Using PBE in VASP, the thickness of a film with (111) faces is varied until the mean nearest-neighbour distance of Rh (fcc) lies within 0.0009 Å of 2.6790 Å. Runs are possible at 6.6, 10.9, 15.3 and 19.7 Å only, so the answer has to be one of these settings.

The search begins at 6.6 Å, with a result of 2.6568 Å.

A value below the target came from the very first run, which used an extreme setting. Only the settings on the opposite side are left, and 10.9 Å is tried next, giving 2.6771 Å.

Since the value moved toward the target without reaching it, the setting is pushed on to 19.7 Å. The result is 2.6861 Å.

With the target bracketed by the runs at 10.9 Å and 19.7 Å, a setting in between, 15.3 Å, comes next and yields 2.6793 Å.

This is within the tolerance, and the search ends after four runs.